## Locating the pressure at which BN (P6_3/mmc) reached the desired minimum direct gap

The search concerned BN (P6_3/mmc): at which pressure would its minimum direct gap be 3.39 eV, within 0.02 eV? It was carried out with LDA (VWN) in FLEUR MaX-R8.1. All structures used here had first been relaxed with rev-vdW-DF2. No settings other than 0, 1.5, 3 and 6 GPa could be used for the runs.

The search began at 1.5 GPa, where the value came out at 3.22 eV. As the result lay below the target and the direction was not yet known, a second run was made at 3 GPa. This gave 3.12 eV. A straight line through the last two runs reached the target at about -1.0 GPa. The nearest available setting was 0 GPa, which gave 3.40 eV. This result met the target of 3.39 eV within the tolerance, which ended the search after three runs.